The question here is which share of As replaced by P brings the maximum zone-centre vibration frequency of GaAs (zinc blende) to 260.1 cm⁻¹, within 5.0 cm⁻¹. We answer it with PBEsol calculations in VASP 6.6.1. The possible settings are 0, 25, 50, 75 and 100 %. Runs at other values are not an option.

A first calculation at 50 % yields 343.5 cm⁻¹. That lies above the target. To see which way to go, a second run is made at 0 %, and it gives 262.6 cm⁻¹. This is close enough to the target of 260.1 cm⁻¹, and the search stops.